### Which of the films that contain sodium has the wanted ionisation energy

The goal is to find, among 10 films that contain sodium, a crystal whose ionisation energy is 5.64 eV to within 0.08 eV. The ionisation energy was computed with PBEsol in GPAW, candidate by candidate. These are the band gap values from earlier calculations, one per candidate:

```
candidate,crystal structure,film,band gap (eV)
Na2Li2TeSe(11-20),R3m,4.7 Å,2.4
Na3SbSe4(001),I-43m,14.8 Å,1.1
NaLiS2(010),C2/m,9.2 Å,1.3
NaTlF2(11-20),R-3m,7.0 Å,3.1
Na2S(111),–,"11 Å, Na at the surface",2.4
NaBH4(001),P4_2/nmc,5.8 Å,5.8
NaNO2(010),Imm2,5.4 Å,2.6
Na2Li3I5(001),–,"15 Å, Na at the surface",4.1
NaBr(110),rock salt,16.7 Å,3.7
NaInTe2(101),I4/mcm,8.1 Å,1.1
```

Among films that contain sodium, the earlier data show band gap and ionisation energy mostly rising together: a larger band gap usually means a higher ionisation energy. The choice of candidates follows that.

NaInTe2(101) comes first, at 4.97 eV.

That's too low, so next is a crystal with a larger band gap: Na2S(111), at 2.4 eV. It gives 4.07 eV.

Na2S(111) went in the opposite direction to what the band gap suggested, so the band gap is only a rough guide. Since the result is below the target, I picked a crystal with a larger band gap, Na2Li3I5(001) with 4.1 eV, and got 5.61 eV.

This crystal fits 5.64 eV, which means the search is over after three runs.